# Worked example: searching crystals that contain nitrogen for a target minimum direct gap

Here is a search problem. Which of these 9 crystals that contain nitrogen has a minimum direct gap of 3.0 eV to within 0.1 eV? We answer it with VASP 6.6.1 at the LDA+SOC level, one candidate after another. Before these calculations, the crystal structures had been relaxed with r2SCAN. The table below gives the mean atomic mass of each candidate, which is known beforehand.

```
candidate  structure  mean atomic mass (u)
HfZnN2          P3m1                  68.0
MgHfN2          P3m1                  57.7
Mg2SiGeN4        I-4                  25.7
Sr2SiGeN4        I-4                  41.5
Cd2SiGeN4        I-4                  47.7
Ba2SiGeN4        I-4                  53.9
Ge2N2O        Cmc2_1                  37.9
YN          P6_3/mmc                  51.5
Ca2SiGeN4        I-4                  29.6
```

Among crystals that contain nitrogen, a higher mean atomic mass has mostly gone with a smaller minimum direct gap in earlier results, which tells us where to look.

1. We start with Ba2SiGeN4, which gives 2.5 eV.
2. This is too low, so a crystal with a lower mean atomic mass is chosen next: Cd2SiGeN4, with a mean atomic mass of 47.7 u. It gives 1.7 eV.
3. The value for Cd2SiGeN4 went the wrong way. This shows that the mean atomic mass is only a rough guide. Being below the target, the result points to a lower mean atomic mass. For Ca2SiGeN4 (mean atomic mass 29.6 u), the calculation gave 3.7 eV.
4. The last two results define a straight line that meets the target at a mean atomic mass of around 35.9 u. The nearest remaining crystal is Ge2N2O (37.9 u), which gives 3.0 eV.

That matches the target of 3.0 eV, so the search ends with this crystal.